### The substitution energy of point defects in crystals that contain germanium and a search for a chosen value

The question here was which of the 12 point defects in crystals that contain germanium reaches a substitution energy of 5.9 eV to within 0.3 eV. I used PBE in Quantum ESPRESSO and calculated the candidates one after the other. For each candidate, the change in volume per atom is known from earlier calculations, as shown in the following table.

```
candidate   crystal structure                      defect  change in volume (%)
Si5GeN8                   I-4  Sb-doped, cell of 28 atoms                  5.11
LaCu2Ge2               I4/mmm  Zn-doped, cell of 25 atoms                  0.18
Hf2NiPtGe2              P-4m2  Ag-doped, cell of 24 atoms                  2.30
Si8GeSn                   R3m  Bi-doped, cell of 40 atoms                  0.28
SiGeN2O                    Cm  Ga-doped, cell of 30 atoms                  3.27
ZnGeN2                    R3m   O-doped, cell of 28 atoms                  1.91
Si4GeC3                 P-43m   P-doped, cell of 32 atoms                 -1.58
SiGeSn2                   R3m  Sb-doped, cell of 28 atoms                  0.34
HfGeSn2N4                  Cm   V-doped, cell of 32 atoms                  0.09
HfGe2SnO8                 I-4  Al-doped, cell of 48 atoms                 -0.01
Ti4GeC3                 P-43m   P-doped, cell of 32 atoms                 -0.76
Ge3C                    P-3m1  Sb-doped, cell of 32 atoms                  2.40
```

Since earlier results for point defects in crystals that contain germanium show that a larger change in volume per atom mostly means a higher substitution energy, I used the change in volume per atom to decide where to look next.

I began the search with Sb-doped SiGeSn2 and obtained 0.1 eV.

This was too low, so I chose a crystal with a larger change in volume per atom next: Sb-doped Si5GeN8, whose change in volume per atom is 5.11 %. It gave 6.0 eV.

That meets the target of 5.9 eV within the tolerance, so this is the crystal I wanted, found after two runs.